## The density across crystals of space group P3m1 and a match to the target

The question was which of these 10 crystals of space group P3m1 reaches a density of 6.050 g/cm³, give or take 0.200 g/cm³. I worked through them one by one with PET-OMat-S in UPET 0.3.1.

For guidance I used the known mean atomic mass of each candidate, given in this table.

| candidate | mean atomic mass (u) |
|---|---|
| CuAgCl2 | 60.6 |
| FeCo4Ni3 | 58.5 |
| CrCdTeS | 81.0 |
| CdGeN2 | 53.3 |
| In3Sb2As | 110.5 |
| VMoP2 | 52.2 |
| AlBAsN | 31.7 |
| Sc2CS | 33.5 |
| Ti2CN | 30.4 |
| Pd3Pt2Ge2Sn3 | 121.1 |

Among crystals of space group P3m1, a higher mean atomic mass has mostly gone with a higher density in earlier results. I let that steer which candidate to try.

For FeCo4Ni3, my first calculation, I got 8.992 g/cm³. That was too high. I tried Ti2CN next, with a mean atomic mass of 30.4 u, which is lower, and found 5.100 g/cm³. A straight line through the last two results puts the target at a mean atomic mass of about 37.3 u. Of the crystals left, Sc2CS comes nearest (33.5 u), and it gave 2.764 g/cm³. This didn't follow the rule: Sc2CS took me further from the target. Evidently mean atomic mass doesn't decide everything, so I continued. As the last result was too low, the search moved to a higher mean atomic mass and took CdGeN2 (53.3 u), giving 6.306 g/cm³. From a linear estimate based on the last two results, the target should be near a mean atomic mass of 51.9 u. The closest remaining candidate is VMoP2, at 52.2 u, which gave 6.234 g/cm³. That makes this the crystal I was after, matching 6.050 g/cm³ closely enough.